# Locating a chosen maximum zone-centre phonon frequency without LO shift within crystals of space group P3m1

The aim of this search is a maximum zone-centre phonon frequency without LO shift of 647.18 cm⁻¹ within 30.00 cm⁻¹ among 13 crystals of space group P3m1. The maximum zone-centre phonon frequency without LO shift of each candidate was calculated individually with MACE-MPA-0+D3(BJ) in MACE. From earlier calculations, I have the following values of volume per atom for the candidates.

\begin{tabular}{lr}
\hline
candidate & volume per atom (Å³) \\
\hline
La5LuO9 & 15.496 \\
Mg3BeO4 & 10.789 \\
MgGeN2 & 12.182 \\
La5AlO9 & 14.987 \\
ZnHgS2 & 22.567 \\
La5ScO9 & 15.298 \\
Ga3In5Se8 & 28.064 \\
Cd2SeS & 27.080 \\
Ga7InSe8 & 25.298 \\
Si2GeSnO8 & 20.538 \\
Mo2TeSeS2 & 19.844 \\
ScAlInN3 & 10.726 \\
Zn3Cd2HgS6 & 22.381 \\
\hline
\end{tabular}

Among crystals of space group P3m1, a larger volume per atom has mostly gone with a lower maximum zone-centre phonon frequency without LO shift in earlier results, and I chose candidates accordingly.

The first candidate is Ga7InSe8, whose maximum zone-centre phonon frequency without LO shift comes out as 289.79 cm⁻¹. The value is below the target. Moving to a smaller volume per atom, I calculated La5ScO9, whose volume per atom is 15.298 Å³, and found 590.05 cm⁻¹. A linear estimate from the last two points gives a volume per atom of about 13.395 Å³, so I chose MgGeN2, whose volume per atom of 12.182 Å³ is the nearest among the remaining candidates. This gives 805.19 cm⁻¹. Linearly, the last two results suggest a volume per atom of roughly 14.471 Å³. The nearest remaining candidate, La5AlO9 (14.987 Å³), gives 661.09 cm⁻¹. This crystal is therefore the one I was looking for.